Which of the crystals of space group Pm-3 meets a set lattice parameter a

Target: a lattice parameter a of 5.0338 Å, within 0.0200 Å, from a pool of 13 crystals of space group Pm-3. Each run covers one candidate, using SevenNet-l3i5 in SevenNet 0.13.0.

Below, every candidate appears with its known mean atomic mass.

| candidate | mean atomic mass (u) |
|---|---|
| Ta6AgAu | 173.82 |
| V6InSn | 67.40 |
| Mn6AlIn | 58.93 |
| V6AlSb | 56.80 |
| Ti6InSn | 65.09 |
| Ta6AlSi | 142.60 |
| Nb6AlIn | 87.40 |
| V6FeAu | 69.81 |
| CoAgMo6 | 92.81 |
| Cr6FeNi | 53.31 |
| Nb6InPt | 108.42 |
| V6NiSi | 49.05 |
| AlInMo6 | 89.69 |

For crystals of space group Pm-3, earlier results mostly pair a higher mean atomic mass with a larger lattice parameter a. Candidates are picked with this in mind. Starting from Cr6FeNi, the calculated lattice parameter a is 4.5130 Å. Too low. Moving to a higher mean atomic mass, we try Ta6AlSi (142.60 u) and get 5.1591 Å. The value lies above the target. Next is Nb6InPt, whose mean atomic mass of 108.42 u is lower, and it gives 5.2614 Å. The result of Nb6InPt moved away from the target, against the rule of thumb, so mean atomic mass is not all that counts. The search continues. With the result too high, we turn to V6FeAu, which has a lower mean atomic mass (69.81 u). Result: 4.7688 Å. The linear estimate from the last two results is a mean atomic mass of about 90.58 u. AlInMo6, with 89.69 u, is nearest among those left and gives 5.0455 Å. That matches the target of 5.0338 Å, and the search among crystals stops here.